# Which pressure brings Ge (diamond) to the wanted lattice parameter a?

At which pressure does the lattice parameter a of Ge (diamond) come to 5.49 Å, within 0.01 Å? We run Tersoff calculations in LAMMPS to find out. We restrict the search to 0, 2, 4 and 8 GPa, since the setup allows runs at these settings only.

Our first run uses 0 GPa and returns 5.66 Å. The result so far is too high. Since pressure usually shortens the lattice parameters, the search moves to 4 GPa, which gives 5.57 Å. By a linear estimate, the target lies at about 7.6 GPa. The run at 8 GPa, the nearest available setting, gives 5.49 Å. That meets the tolerance, and the search for 5.49 Å ends here.